Which pressure brings the band gap of Be4I5Br3 (P1) to 4.214 eV? We accept anything within 0.020 eV. To find out, we run PBE+D3(BJ) in VASP. There are runs at 0, 0.5, 1 and 1.5 GPa. Those are the only settings we can use.

We start at 1.5 GPa. The result is 3.889 eV.
At the extreme setting used first, the computed value is too low. The remaining settings lie on a single side, and 0.5 GPa is taken next. It gives 4.131 eV.
From a straight line through the last two runs, the target sits at roughly 0.16 GPa. Running at 0 GPa, the closest option, gives 4.226 eV.
This meets the target 4.214 eV within the tolerance. No more runs are needed.